**Matching a desired effective electron mass within a set of crystals of space group P4mm**

The task is to pick, from 14 crystals of space group P4mm, a crystal with an effective electron mass of 0.48 mₑ within 0.02 mₑ. We calculate the effective electron mass with PBEsol in GPAW 26.7.0, one candidate at a time. The following table gives the minimum direct gap of the candidates, as found in earlier calculations.

| candidate | minimum direct gap (eV) |
|---|---|
| CaTiPb2O6 | 1.86 |
| Ba2SrTi3O9 | 2.21 |
| Na2Zn2CS | 0.98 |
| Sr2H2BrCl | 3.68 |
| Ba2HfTiO6 | 2.51 |
| RbInBrCl | 2.73 |
| Na2Mg2SbP | 0.85 |
| TiGe2SnO6 | 2.46 |
| K2Ag2TeSe | 0.51 |
| CaHf2PbO6 | 3.48 |
| Ba3HfTi2O9 | 1.93 |
| PbZrO3 | 2.55 |
| Rb2Mg2SbP | 1.15 |
| CsInBrCl | 2.74 |

In earlier results for crystals of space group P4mm, the minimum direct gap and the effective electron mass mostly rise together, those with a larger minimum direct gap having a larger effective electron mass. We follow this trend in choosing.

We begin with K2Ag2TeSe, which gives 0.12 mₑ. The result is too low. Following the rule of thumb, we pick TiGe2SnO6, which has a larger minimum direct gap of 2.46 eV, and obtain 0.47 mₑ. It matches the target of 0.48 mₑ, and the search stops with this crystal.